### Screening crystals of space group Cm for a chosen Young's modulus

Our task is to find, among 12 crystals of space group Cm, a crystal with a Young's modulus of 63.1 GPa, within 8.0 GPa. Each candidate is calculated in turn with PET-OMAD-S, using UPET. Each candidate's volume per atom is already available from earlier calculations, and the table below sets these values out.

```
candidate     volume per atom (Å³)
Hf2Sn2TeS7                  23.754
AlGaIn3As3P2                24.772
Y2Sc3AlN6                   11.972
Mg5TeSe3S                   20.781
Al3Ga3Sb5P                  27.203
YAl2Ga3N6                   12.005
Al2Ga2Se3S3                 20.334
PtW2Si3                     14.011
GaIn4Sb3P2                  29.329
Zr3HfSi8                    16.203
Al2B4Sb2As3P                17.688
Si4GeSnC4                   13.010
```

Among crystals of space group Cm, a larger volume per atom has mostly gone together with a lower Young's modulus in earlier results. We use this trend to decide which candidate to try next. For the first candidate, Al3Ga3Sb5P, the Young's modulus comes to 72.5 GPa. This is too high, so a crystal with a larger volume per atom is chosen next: GaIn4Sb3P2, with a volume per atom of 29.329 Å³. It gives 59.3 GPa. The result lies close enough to the target of 63.1 GPa, and this crystal is therefore the one sought.